**Which pressure gives ZnTe (P6_3mc) the wanted band gap**

The target is a band gap of 1.58 eV for ZnTe (P6_3mc), within 0.02 eV, and the setting to find is the pressure. The runs used PBEsol in GPAW. Runs are possible only at 0, 2, 4 and 6 GPa.

The first run, at 0 GPa, gives 1.25 eV.

With the first run at the limit of the range giving a value that was too low, every remaining setting lies on one side of it. Next in line was 2 GPa, which gave 1.43 eV.

Drawing a straight line through the last two results puts the target near 3.7 GPa. I ran the nearest setting, 4 GPa, and got 1.59 eV.

This meets the target of 1.58 eV within the tolerance, and the search stops after three runs.